I wanted to find the biaxial strain in the (11-20) plane at which Ti5CN4 (R-3m) has a density of 5.31 g/cm³, give or take 0.01 g/cm³, and used PET-OMat-S in UPET to get there. For this I'm restricted to runs at -3, -2, -1 and 0 %.

My first run was at 0 %, which gives 5.24 g/cm³.

At this point the value is too low. Since stretching a crystal usually lowers its density, I moved to −1 %, which gave 5.31 g/cm³.

That meets the target: at −1 % I get 5.31 g/cm³, after two runs in total.